### Crystals of space group C222: selection by formation energy

Which of 16 crystals of space group C222 has a formation energy of -0.820 eV/atom, within 0.100 eV/atom? To answer this, the formation energy is calculated for one candidate at a time with PBE in VASP 6.6.1.

Listed below is the mean atomic mass of each candidate, known before the search.

```json
[
  {"candidate": "AuPdSn8", "mean atomic mass (u)": 125.31},
  {"candidate": "Ga3Ge2BiSe8", "mean atomic mass (u)": 85.37},
  {"candidate": "Al8Cu2AgPt", "mean atomic mass (u)": 53.82},
  {"candidate": "Ta3Si4Ge2", "mean atomic mass (u)": 88.94},
  {"candidate": "Al8Cu2PtRu", "mean atomic mass (u)": 53.26},
  {"candidate": "ZrHfNb2O8", "mean atomic mass (u)": 48.63},
  {"candidate": "TiMo2Si6", "mean atomic mass (u)": 45.36},
  {"candidate": "MgAuPb8", "mean atomic mass (u)": 187.89},
  {"candidate": "TaNb3Si8", "mean atomic mass (u)": 57.03},
  {"candidate": "AlGa2In2N5", "mean atomic mass (u)": 46.61},
  {"candidate": "HfNb2O6", "mean atomic mass (u)": 51.14},
  {"candidate": "ZrGe3O8", "mean atomic mass (u)": 36.43},
  {"candidate": "TiGe2O6", "mean atomic mass (u)": 32.12},
  {"candidate": "RbKMg4As2S2", "mean atomic mass (u)": 43.58},
  {"candidate": "Ge2BiSb3Se8", "mean atomic mass (u)": 96.52},
  {"candidate": "InAuSn8", "mean atomic mass (u)": 126.15}
]
```

For crystals of space group C222, earlier results indicate that the formation energy is mostly higher where the mean atomic mass is higher. This trend guides the choice.

The search starts with Ta3Si4Ge2, whose formation energy is found to be -0.370 eV/atom. A lower mean atomic mass is needed after this high result, and TaNb3Si8, at 57.03 u, is calculated next, giving -0.511 eV/atom. Since the result exceeds the target, the next candidate is RbKMg4As2S2, with a lower mean atomic mass of 43.58 u. Its result is -0.801 eV/atom. Since its value falls within the tolerance, this crystal is the one sought.